## Finding the pressure that gives TaS2 (CdI2 type) a chosen lattice parameter c

This section determines the pressure that brings the lattice parameter c of TaS2 (CdI2 type) to 5.767 Å within 0.020 Å. The calculations use r2SCAN+rVV10 in VASP. We can run the calculation only at 0, 2, 4 and 8 GPa.

The first run, at 0 GPa, gives 5.943 Å. The value so far is too high. Since pressure usually shortens the lattice parameters, the next run moves to 2 GPa, which gives 5.776 Å. Here the result reaches the target of 5.767 Å within the tolerance, and the search ends.